Using LDA in GPAW, I search for the thickness of a film with (11-20) faces at which the density of states near the Fermi level of TaNbN2 (P-6m2) equals 0.845 states/eV per atom, within 0.020 states/eV per atom. For this question, I am limited to 4.4, 5.8, 7.3 and 8.8 Å.

A run at 5.8 Å comes first, and it yields 0.625 states/eV per atom. Since the result lies below the target and one run says nothing about the direction, I add a run at 7.3 Å, which gives 0.537 states/eV per atom. Since the last step took me further from the target, the next run is at 4.4 Å, on the other side. It yields 0.839 states/eV per atom. That is close enough to the target of 0.845 states/eV per atom, and I stop after three runs.